Search over strain along [0001] under uniaxial stress for a specified volume per atom of Y2SeO2 (P-3m1)

We require the strain along [0001] under uniaxial stress that brings the volume per atom of Y2SeO2 (P-3m1) to 17.72 Å³ (tolerance 0.02 Å³). Runs were made with VASP at the LAK level. For this study, calculations are possible at -2, -1, 0, +1 and +2 % and at no other setting.

The initial run was made at +2 % and gave 17.99 Å³. With the current result too high, the search moves to +1 %, because stretching a crystal usually gives it more volume. The new value is 17.91 Å³. The last two runs, joined by a straight line, point to about −1.4 %. The run at −1 %, the nearest available, gives 17.75 Å³. The change was in the right direction but insufficient, so we went on to −2 %, which gives 17.67 Å³. The bracketing settings −2 % and −1 % are neighbours, and neither brings the result within tolerance of the target, which is 17.72 Å³. Of the two, −1 % is closer, at 17.75 Å³. A linear fit between them meets the target at approximately −1.4 %.

The following table summarises every run, in the sequence in which each was made.

| strain (%) | volume per atom (Å³) |
|---|---|
| 2 | 17.99 |
| 1 | 17.91 |
| −1 | 17.75 |
| −2 | 17.67 |